Effective hole mass as a selection criterion for crystals of space group P4mm

This section describes a search among 12 crystals of space group P4mm for one whose effective hole mass equals 0.8 mₑ, within 0.1 mₑ. Each candidate is calculated individually with r2SCAN+rVV10 in VASP 6.6.1. The table below lists the previously calculated band gap for each of the candidates.

| candidate | band gap (eV) |
|---|---|
| CdGeO2 | 0.7 |
| GeSnS2 | 0.3 |
| MgSn5S6 | 0.4 |
| Pb2SeS | 0.5 |
| Na2Cu2TeSe | 0.8 |
| Ba2GeSnF8 | 3.9 |
| Pb4TeSe3 | 0.4 |
| GeSnO2 | 0.7 |
| MgSnS2 | 0.9 |
| Zn2GeSn3O6 | 1.4 |
| PtGeO2 | 0.9 |
| Bi2BrClO2 | 2.7 |

The selection of candidates is guided by earlier results for crystals of space group P4mm, in which a larger band gap mostly goes with a larger effective hole mass.

For Na2Cu2TeSe, the first crystal considered, the calculation gives 0.3 mₑ. The value lies below the target. The search therefore moves to Zn2GeSn3O6, whose band gap of 1.4 eV is larger, and obtains 0.8 mₑ. This crystal is therefore the one sought, and the search ends after two runs.